At which isotropic strain does the band gap of InP (zinc blende) come to 0.78 eV, to within 0.02 eV? This question is addressed through PBE calculations carried out in the unnamed plane-wave code. The available settings are limited to -2.14, -1.36, -1.21 and 0 %, and calculations at intermediate values are not possible.

The initial run was made at 0 % and produced 0.44 eV. The starting setting was the most extreme one available. Its value fell short of the target. Settings on the far side do not exist, so the search moved the other way. With -1.36 %, the value is 0.66 eV. On a straight-line estimate through the last two results, the target lies at about -2.10 %. The next run was therefore made at -2.14 %, the nearest possible setting, and gave 0.79 eV. With 0.79 eV at -2.14 %, the target has been met, after three runs.